The question is which thickness of a film with (11-20) faces brings the surface energy of CoNiPd (P3m1) to 1.95 J/m², within 0.01 J/m². It is answered with EAM in LAMMPS. Values are available at 3.9, 5.2, 6.5 and 7.8 Å. Other settings have no entries.

The search begins at 5.2 Å, with a result of 1.88 J/m². This is below the target, and the direction is not yet known. The next run is at 3.9 Å and gives 1.95 J/m². This is close enough to 1.95 J/m². The search is complete.